The task is to pick from 10 crystals that contain tin the one whose elastic constant C11 is 102.55 GPa, to within 9.00 GPa. Each candidate in turn is calculated with SevenNet-l3i5+D3(BJ), using SevenNet 0.13.0.

We already know the mean nearest-neighbour distances from earlier calculations. They are:

| candidate | mean nearest-neighbour distance (Å) |
|---|---|
| SnSe2 (CdI2 type) | 2.73 |
| WSnS4 (P-6m2) | 2.50 |
| ZnSnO3 (R3m) | 2.05 |
| MgCdSn2O6 (R3) | 2.08 |
| Si4SnC5 (R3m) | 1.90 |
| Zn2GeSnO6 (R3) | 1.95 |
| Ba2SnPbO6 (Fm-3m) | 2.27 |
| ZnSnO2 (I4mm) | 2.09 |
| MgSn2PbO4 (I4mm) | 2.10 |
| SnSeS (P3m1) | 2.64 |

Among crystals that contain tin, those with a larger mean nearest-neighbour distance mostly have a lower elastic constant C11, according to earlier results. The search follows this.

ZnSnO3 is tried first. Its elastic constant C11 is 217.94 GPa. We need to come down, so we choose Ba2SnPbO6, whose mean nearest-neighbour distance is larger, at 2.27 Å. This gives 245.83 GPa. The rule of thumb failed for Ba2SnPbO6. Its result is further from the target, so mean nearest-neighbour distance is not the whole story. The search continues. Since the value is too high, the next candidate has a larger mean nearest-neighbour distance. That is SnSeS, with 2.64 Å. Its result is 96.67 GPa. This crystal fits. No further candidate is needed.